Target: a minimum direct gap of 1.04 eV for Ga3InTe2Se2 (P3m1), within 0.03 eV. The biaxial strain in the (0001) plane is varied, and each run is calculated with HSE06@PBE in GPAW 26.7.0. The underlying structures come from a prior relaxation with PBE+D3(BJ). Only the settings -2.4, -1.6, -0.8 and 0 % are accessible to the calculations.

At 0 %, the first run yields 0.86 eV.

With the value of the first run too low at the extreme setting, the search can proceed in one direction only. It continues with -0.8 %, giving 1.05 eV. At -0.8 %, with 1.05 eV, the target is met. In total, two runs were needed.